10 films that contain niobium are candidates. Target work function: 4.180 eV, within 0.040 eV. Each is calculated in turn with PBEsol in CP2K 2026.2.

The table gives the mean nearest-neighbour distance of each candidate, taken from earlier calculations.

\begin{tabular}{lrrr}
\hline
candidate & crystal structure & film & mean nearest-neighbour distance (Å) \\
\hline
NbSi2(0001) & – & 9 Å, Nb at the surface & 2.5735 \\
Nb2CN(10-10) & P-3m1 & 10.4 Å & 2.1666 \\
TaNbRu2(110) & P4/mmm & 6.4 Å & 2.6438 \\
NbVCO(11-20) & R3m & 4.6 Å & 2.0091 \\
TiNbRu2(110) & Heusler & 6.6 Å & 2.6196 \\
Ta2NbC3(001) & Immm & 19.0 Å & 2.1815 \\
NbN(11-20) & WC type & 8.9 Å & 2.1540 \\
TaNbSi4(0001) & – & 9 Å, Ta at the surface & 2.5857 \\
NbFeSb(110) & half-Heusler & 10.4 Å & 2.4756 \\
TiNbC2(110) & P4/mmm & 8.8 Å & 2.1192 \\
\hline
\end{tabular}

In earlier results for films that contain niobium, the work function is mostly larger when the mean nearest-neighbour distance is larger. This is used to pick candidates.

Run 1 is NbVCO(11-20), with work function at 3.841 eV.

That is too low, so the next candidate has a larger mean nearest-neighbour distance: Nb2CN(10-10), with 2.1666 Å. It gives 3.554 eV.

With Nb2CN(10-10) the result moved away from the target. So mean nearest-neighbour distance is not all that counts, and the search continues. To bring the value up we choose a larger mean nearest-neighbour distance: NbSi2(0001) has 2.5735 Å and gives 4.218 eV.

This crystal meets the target of 4.180 eV within tolerance. Search ends.